This search looks for the biaxial strain in the (0001) plane that brings the volume per atom of Nb2W2Te3Se5 (P3m1) to 22.81 Å³ within 0.03 Å³, using VASP with rev-vdW-DF2. Only the following settings are available for runs: -0.5, 0, +0.5 and +1 %.

At 0 %, the first calculation comes out at 22.98 Å³.

The result so far is too high. Since stretching a crystal usually gives it more volume, the next run moves to -0.5 %, which gives 22.81 Å³.

That is close enough to 22.81 Å³, and the search ends after two runs.